Finding a wanted density of states near the Fermi level among crystals that contain gallium

In this section I look among 11 crystals that contain gallium for one whose density of states near the Fermi level is 0.14 states/eV per atom, to within 0.01 states/eV per atom. Each candidate was calculated in turn with rVV10, using VASP 6.6.1. I begin with the mean nearest-neighbour distance of the candidates, known from earlier calculations and given in the table below.

| candidate | structure | mean nearest-neighbour distance (Å) |
|---|---|---|
| Ti4AlGaC2 | P-6m2 | 2.3073 |
| Ga2CCl2 | P-3m1 | 2.3576 |
| Ga3InSbN3 | P3m1 | 2.1166 |
| Ga2PN | P3m1 | 2.1041 |
| AlGaSbN | P3m1 | 2.1354 |
| Ga2GeTe4 | R3m | 2.8459 |
| Ga2TeSe2 | R-3m | 2.6592 |
| GaB3Sb2N2 | Pmm2 | 1.7121 |
| Ga2GeTe4 | R-3m | 2.8590 |
| TiGaS2Br2 | Pmm2 | 2.5282 |
| ScGaGe2Te5 | P3m1 | 2.8739 |

Among crystals that contain gallium, a larger mean nearest-neighbour distance has mostly gone together with a higher density of states near the Fermi level in earlier results, and I let this guide my choice.

The search starts with Ti4AlGaC2. Its density of states near the Fermi level is 0.36 states/eV per atom.

Too high. The next choice is therefore GaB3Sb2N2, with a smaller mean nearest-neighbour distance of 1.7121 Å. Its result is 0.12 states/eV per atom.

As the value is too low, I went on to Ga2PN, whose mean nearest-neighbour distance of 2.1041 Å is larger. The calculation gives 0.09 states/eV per atom.

With Ga2PN the value went the wrong way, against the expected tendency. Clearly the mean nearest-neighbour distance does not settle the matter alone, and the search goes on. Since the value falls short of the target, the next candidate should have a larger mean nearest-neighbour distance. I chose AlGaSbN (2.1354 Å) and obtained 0.29 states/eV per atom.

This is too high, so I turned to a crystal with a smaller mean nearest-neighbour distance: Ga3InSbN3, whose mean nearest-neighbour distance is 2.1166 Å. It gives 0.14 states/eV per atom.

That matches the target of 0.14 states/eV per atom, and the search among the crystals is complete.